For In2SbAs (P-4m2), the task is to tune the biaxial strain in the (001) plane until the volume per atom is 32.939 Å³ to within 0.040 Å³. The calculations were done with PBE in GPAW. Only 0, +1, +2 and +3 % are available as settings for the runs, so intermediate values can't be checked directly.

Starting at 0 %, the result is 32.681 Å³.

As the value is too low and stretching a crystal usually gives it more volume, the search shifts to +2 %. That run gave 33.237 Å³.

The linear estimate from the last two runs is about +0.9 %. I used the nearest available setting, +1 %, and got 32.945 Å³.

That's within the tolerance, so the search is done.